This search fixes the pressure for which AlB3N4 (Imm2) reaches an effective electron mass of 0.487 mₑ, give or take 0.010 mₑ. Calculations: PBE+D3(BJ), the unnamed code. The setup allows runs at 0, 2, 4 and 6 GPa and at no other settings.

Starting point 2 GPa. Result: 0.557 mₑ.

Above target, direction unknown. Second run at 6 GPa: 0.453 mₑ.

From the last two runs a straight line gives roughly 4.7 GPa. We take 4 GPa as the nearest setting. Result: 0.492 mₑ.

The run at 4 GPa gives 0.492 mₑ, which meets the target of 0.487 mₑ. The search takes three runs.

Below, every run from this note appears in the order of execution.

| pressure (GPa) | electron mass (mₑ) |
|---|---|
| 2 | 0.557 |
| 6 | 0.453 |
| 4 | 0.492 |